To find the biaxial strain in the (0001) plane at which Bi2TeSe (P3m1) has a density of 8.275 g/cm³ (within 0.008 g/cm³), I did a series of PBE+D3(BJ) runs with GPAW. We can run at 0, +0.75, +1.5 and +2.25 %, but not at anything in between or beyond those.

Starting at 0 %, I obtained 8.329 g/cm³. So far the value had come out too high. As stretching a crystal usually lowers its density, the sensible next step was +1.5 %, and that run gave 8.225 g/cm³. A straight line through the last two runs reaches the target at about +0.78 %. The nearest available setting is +0.75 %, which gave 8.276 g/cm³. That falls within the tolerance, so no further runs were needed.